## Target Debye temperature among crystals of space group P-6m2

Which of 8 crystals of space group P-6m2 has a Debye temperature of 165.2 K, within 8.0 K? Candidates were calculated one at a time with PET-OMat-S+D3(BJ) in UPET 0.3.1.

The table below lists the mean nearest-neighbour distance of each candidate, taken from earlier calculations.

| candidate | mean nearest-neighbour distance (Å) |
|---|---|
| CsZnAs | 2.9085 |
| CsZnP | 2.8175 |
| CsZnSb | 3.0833 |
| LaScO3 | 2.2211 |
| Cs2V2I3Br3 | 2.9560 |
| Sc5GaN6 | 2.1155 |
| SrScGeH | 2.4317 |
| LaLuO3 | 2.2872 |

Among crystals of space group P-6m2, earlier results had shown that the Debye temperature was mostly lower where the mean nearest-neighbour distance was larger. The candidates were picked with this in mind.

First, SrScGeH was calculated: 322.6 K. This was too high, so a crystal with a larger mean nearest-neighbour distance came next: CsZnP, whose mean nearest-neighbour distance was 2.8175 Å. It gave 234.1 K. Too high, so the search moved to a larger mean nearest-neighbour distance, choosing Cs2V2I3Br3 at 2.9560 Å. It gave 120.7 K. From the last two results, a linear estimate placed the target near a mean nearest-neighbour distance of 2.9017 Å. The candidate closest to this, CsZnAs with 2.9085 Å, gave 207.5 K. Search stopped after four runs. The results and the guiding rule placed the mean nearest-neighbour distance of the wanted crystal between 2.9085 Å and 2.9560 Å. No candidate left untried had a mean nearest-neighbour distance in that interval. Closest result: CsZnAs, with 207.5 K.